# Screening crystals of space group P2_1/c that contain oxygen for a chosen density

The target is a density of 6.18 g/cm³, within 0.20 g/cm³. The candidates are 8 crystals of space group P2_1/c that contain oxygen. Each is calculated in turn with r2SCAN+rVV10 in VASP.

For every candidate, the mean atomic mass is already known. It is listed below.

```
candidate  mean atomic mass (u)
Sn3O4                     60.02
TiO2                      26.62
ZrSnO4                    45.66
Ca2TaBiO6                 56.61
Pb3O4                     97.94
ZrO2                      41.07
PdN2O6                    25.60
HfO2                      70.16
```

For crystals of space group P2_1/c that contain oxygen, mean atomic masses and densities mostly rise together in earlier results. So a higher mean atomic mass points to a higher density. The choice follows this rule. The first candidate is PdN2O6. Its density comes out as 3.66 g/cm³. Too low. The next candidate needs a higher mean atomic mass. We take Sn3O4, at 60.02 u. The result is 6.17 g/cm³. This matches the target of 6.18 g/cm³. The crystal sought is found after two runs.